Calculations with PBEsol in VASP were used to find the strain along [010] under uniaxial stress at which the band gap of BaSrHfSnO6 (Pmmm) came to 3.378 eV, to within 0.010 eV. Structural relaxation had been done beforehand with r2SCAN. Runs were available for -1.6, -0.8, 0, +0.8 and +1.6 %, and only for these.

At +1.6 %, the starting point, the result was 3.304 eV. Next came 0 %, which gave 3.432 eV. It was chosen because the first run, made at an extreme setting, had given a value that was too low, leaving settings on one side only. A straight line through the last two runs reached the target at about +0.67 %. The nearest available setting was +0.8 %, which gave 3.373 eV. The result lay within the tolerance of the target, so no further runs were made.

The table below lists each run described above, in chronological order.

| strain (%) | band gap (eV) |
|---|---|
| 1.6 | 3.304 |
| 0 | 3.432 |
| 0.8 | 3.373 |